### Finding the thickness of a film with (100) faces that gives RbCuTe (P4/nmm) the wanted electron affinity

We look for the thickness of a film with (100) faces that brings the electron affinity of RbCuTe (P4/nmm) to 2.213 eV, with a tolerance of 0.010 eV. The calculations use PBE as implemented in VASP 6.6.1. The choice is restricted to the settings 4.7, 7.1, 9.4 and 11.8 Å, since runs are possible at these values only.

At 4.7 Å, the starting point, the result is 1.855 eV. Next came 9.4 Å, which gave 2.218 eV. It was chosen because the first run, made at the outermost setting, had produced a value that was too low, leaving only the settings on one side. With the result inside the tolerance around the target of 2.213 eV, the search is complete.